### Screening crystals of space group P4/mmm for formation energy

This section identifies which of 14 crystals of space group P4/mmm has a formation energy of -0.64 eV/atom, within 0.10 eV/atom. The formation energy is calculated for one candidate at a time with PBE in Quantum ESPRESSO.

Each candidate's mean nearest-neighbour distance has been determined in earlier calculations. The values are as follows.

```
candidate   mean nearest-neighbour distance (Å)
Zr2AuSbO6                                  2.22
In2CuSn                                    2.95
Ti2TaRu3                                   2.68
Ba2ScTaO6                                  2.19
CaOsSeO2                                   2.26
Nb3W                                       2.83
BaIn4Si3                                   2.87
Al4CoRhIr2                                 2.56
NbAlRu2                                    2.67
KLiF2                                      2.50
K2FeCuF6                                   2.18
Zr2TeN                                     2.69
BaSn2PbO6                                  2.24
FePbO2                                     2.14
```

For crystals of space group P4/mmm, previous results show a higher formation energy in most cases where the mean nearest-neighbour distance is larger. This relation directs the search.

The initial calculation, for Zr2AuSbO6, yields -1.95 eV/atom. This is too low, so a crystal with a larger mean nearest-neighbour distance is taken next: KLiF2, whose mean nearest-neighbour distance is 2.50 Å. It gives -2.56 eV/atom. For KLiF2, the value departs from the target rather than approaching it. The mean nearest-neighbour distance thus accounts for only part of the variation, and further candidates are needed. As the result falls short of the target, the next candidate has a larger mean nearest-neighbour distance. This is In2CuSn, at 2.95 Å, which gives 0.09 eV/atom. The last two results, taken on a straight line, point to a mean nearest-neighbour distance of about 2.83 Å. The closest remaining crystal, Nb3W with 2.83 Å, gives -0.02 eV/atom. As the result exceeds the target, the next candidate has a smaller mean nearest-neighbour distance. This is Ti2TaRu3, at 2.68 Å, which gives -0.61 eV/atom. The result matches the target of -0.64 eV/atom within the tolerance, so this is the crystal that was looked for.